Runs with SevenNet-0 in SevenNet are to find the pressure at which the lattice parameter c of Fe2CoNi3Pt2 (Pmmm) is 7.26 Å, within 0.02 Å. Only 0, 4, 8 and 16 GPa are available as settings.

The first setting, 8 GPa, gives 7.06 Å. So far the value is too low. It is known that pressure usually shortens the lattice parameters, so the next run uses 4 GPa and gives 7.16 Å. A straight line through the last two results points to about 0.0 GPa. 0 GPa is the nearest setting and gives 7.27 Å. This is within tolerance, and the search ends after three runs.